At what pressure is the volume per atom of Hf3Nb2N5 (R-3m) equal to 10.958 Å³, within 0.020 Å³? We answer with r2SCAN runs in VASP 6.6.1. The search is restricted to 0, 3, 6 and 12 GPa, since no other settings can be run.

We begin at 0 GPa and obtain 11.184 Å³. Because pressure lowers the volume per atom, a result that is too high calls for 3 GPa next. It gives 11.075 Å³. The last two runs, joined by a straight line, meet the target at about 6.2 GPa. At 6 GPa, the nearest setting, the result is 10.971 Å³. Close enough to 10.958 Å³, within the tolerance. Done.